Which share of O replaced by P gives BaSrTi2O6 (Amm2) a distance to the site's neighbours of 2.035 Å, within 0.030 Å? Runs with optB88-vdW in SIESTA are carried out until this is settled. Runs are available at 0, 4.17, 8.33 and 16.67 % and at no other settings.

The run at 4.17 % serves as a starting point and gives 2.354 Å.

This is too high. Since a single run does not show in which direction to proceed, a second run is made at 16.67 %. It gives 2.532 Å.

The value has moved the wrong way. Going to the other side, the run at 0 % gives 2.024 Å.

This result lies within the tolerance of the target, and the search ends here.